**Setting biaxial strain in the (0001) plane to reach a chosen mean nearest-neighbour distance in ZnCdTe2 (R3m)**

The aim is to find the biaxial strain in the (0001) plane at which ZnCdTe2 (R3m) attains a mean nearest-neighbour distance of 2.6622 Å (tolerance 0.0010 Å). Calculations with PBEsol in GPAW are used to answer this. The admissible settings are limited to -3, -2, -1 and 0 %.

The first run, at 0 %, gives 2.6703 Å.

At this stage the result is too high. It is known that stretching a crystal usually moves its atoms apart. The search therefore moves to -1 %, where the value is 2.6622 Å.

The value is sufficiently close to the target of 2.6622 Å, and the search is complete after two runs.